Our goal here is a bulk modulus of 52 GPa for AgBr (zinc blende), within 1 GPa. We vary the share of Ag replaced by Cu and calculate each setting with PBEsol in VASP 6.6.1. The settings we can actually compute are 0, 25, 50, 75 and 100 %, and that is the full list.

Running first at 50 %, we get 44 GPa.

That lands below the target. To see which way to go, we run a second time at 75 % and get 49 GPa.

We take a linear estimate through the last two runs: about 90 %. The nearest available setting, 100 %, gives 54 GPa.

The results for the neighbouring settings 75 % and 100 % straddle 52 GPa, but neither comes within the tolerance. 100 % is the closer of the two and gives 54 GPa. Joining the two results with a straight line, we reach 52 GPa at about 90 %.